The question here is at which strain along [100] under uniaxial stress the volume per atom of ZrHfO4 (Cmmm) reaches 12.768 Å³, within 0.010 Å³. We answer it with WC calculations in SIESTA. Runs can be done at 0, +1, +2 and +3 %, but not at any setting in between or beyond.

A first calculation at +3 % yields 12.869 Å³.

Physics helps here: stretching a crystal usually gives it more volume. As the current value is too high, we move to +2 %. The result is 12.774 Å³.

This lies within the tolerance, and we stop here after two runs.